Which biaxial strain in its plane gives GaS (single layer) the wanted ionisation energy

The task was to set the biaxial strain in its plane so that GaS (single layer) had an ionisation energy of 6.22 eV, within 0.01 eV. Calculations with PBE in GPAW 26.7.0 answered it. The available settings were 0, +1.2, +2.4 and +4.8 %. No others could be used.

At 0 %, the first run gave 6.28 eV. The first run sat at the edge of the available settings, and its value came out too high. That left one side to search. +2.4 % came next and gave 6.16 eV. From the last two runs, a straight line gave about +1.2 %. We took +1.2 %, the closest available. It gave 6.21 eV. That met the tolerance. The search was over after three runs.